## Tuning the maximum zone-centre phonon frequency without LO shift of MgSnN2 (R3m) by strain along [0001] under uniaxial stress

This section determines the strain along [0001] under uniaxial stress at which the maximum zone-centre phonon frequency without LO shift of MgSnN2 (R3m) reaches 633 cm⁻¹, within 1 cm⁻¹, using PBE calculations in Quantum ESPRESSO 7.5. Calculations are available only at the settings 0, +1, +2 and +3 %.

A first calculation at 0 % yields 647 cm⁻¹.

The value from the first run, made at the end of the available range, is too high. The search accordingly moves to the settings that remain on one side, beginning with +2 %, which gives 637 cm⁻¹.

A linear estimate from the last two results places the target near +2.8 %. The closest setting available, +3 %, yields 632 cm⁻¹.

The target of 633 cm⁻¹ is thereby met within the tolerance, and the search ends after three runs.